# Finding the thickness of a film with (11-20) faces that gives AlAgS2 (P3m1) the wanted band gap

The target was a band gap of 1.487 eV for AlAgS2 (P3m1), with a tolerance of 0.010 eV, and the setting to find was the thickness of a film with (11-20) faces. All runs used PBEsol in the unnamed code. The calculations could only be run at 5.2, 8.7, 12.2 and 15.7 Å.

Starting at 15.7 Å, I got 1.524 eV.

The result from the first run, made at an end setting, was too high. Because no setting existed past that end, the search could only continue in one direction, and 12.2 Å gave 1.489 eV.

That was within the tolerance of the target, so the search stopped there.